Our task is to find a crystal. It should have a bulk modulus of 125.1 GPa, within 4.0 GPa. The candidates are 10 crystals of three elements, and we calculate them one by one with PBE in CP2K. For each candidate, the volume per atom has been calculated before. These values are collected below.

| candidate | volume per atom (Å³) |
|---|---|
| SiPbO4 (F-43m) | 25.072 |
| Ta2AsP (Imm2) | 16.715 |
| Al4P3N (P-43m) | 17.757 |
| Si5GeSn2 (Pmm2) | 24.392 |
| Cs4SnS4 (P-43m) | 41.263 |
| Na2BrCl (P4/mmm) | 25.811 |
| In4SbAs3 (P-43m) | 31.620 |
| In3Sb2As (I-4m2) | 34.491 |
| TiSi3Ge4 (P-43m) | 23.194 |
| GeSn2Pb5 (Pmm2) | 38.827 |

Earlier results for crystals of three elements show a trend. Those with a larger volume per atom mostly have a lower bulk modulus. We use this to guide our choice.

Our first choice is Si5GeSn2. For it we obtain 66.4 GPa.

This falls short of the target. Next we look for a smaller volume per atom. We take Ta2AsP, whose volume per atom is 16.715 Å³. It yields 189.5 GPa.

A linear estimate from the last two results places the target near a volume per atom of 20.731 Å³. The closest remaining candidate is TiSi3Ge4, at 23.194 Å³, giving 66.4 GPa.

By a straight line through the last two points, the target lies near 20.105 Å³ in volume per atom. Al4P3N (17.757 Å³) is nearest and gives 97.4 GPa.

This search ends without finding the wanted crystal. The results so far narrow the volume per atom down to a range. The search rule narrows it in the same way. That range runs from 16.715 Å³ to 17.757 Å³. No untried candidate has a volume per atom inside it. The closest we came was Al4P3N, at 97.4 GPa.